Among 11 crystals of space group Fm-3m, which one has a density of 3.505 g/cm³, within 0.200 g/cm³? Calculations with MS2 in VASP check one candidate at a time.

The candidates and their known mean atomic mass are listed here.

\begin{tabular}{lr}
\hline
candidate & mean atomic mass (u) \\
\hline
Sr2TaAlO6 & 47.9 \\
Ba2TiSnO6 & 53.7 \\
Li6MgCl8 & 23.3 \\
Li6MgI8 & 72.1 \\
Sr2VAlO6 & 34.9 \\
Na2NiF6 & 24.3 \\
Sr6SnPbO2 & 88.4 \\
Ba2ZrHfO6 & 64.0 \\
Sr2NbAlO6 & 39.1 \\
Tl2SnCl6 & 82.2 \\
InAg6Sn & 110.1 \\
\hline
\end{tabular}

Earlier results for crystals of space group Fm-3m help here. In these, the density is mostly higher when the mean atomic mass is higher.

1. Start with Tl2SnCl6. The result is 4.915 g/cm³.
2. Too high. Next is Ba2ZrHfO6, whose mean atomic mass is lower (64.0 u). The result is 7.295 g/cm³.
3. Ba2ZrHfO6 went the wrong way, against the rule of thumb. The mean atomic mass alone does not decide the result. We continue. Since the result is above the target, the next candidate has a lower mean atomic mass. The choice is Li6MgCl8 (23.3 u), which gives 2.185 g/cm³.
4. From the last two results, a straight line points to a mean atomic mass near 33.8 u. Sr2VAlO6 is nearest among the rest, at 34.9 u. It gives 5.287 g/cm³.
5. Draw a straight line through the last two results. It meets the target at a mean atomic mass of about 28.2 u. So we try Na2NiF6, whose mean atomic mass is 24.3 u. It gives 3.443 g/cm³.

This crystal fits. The search stops here.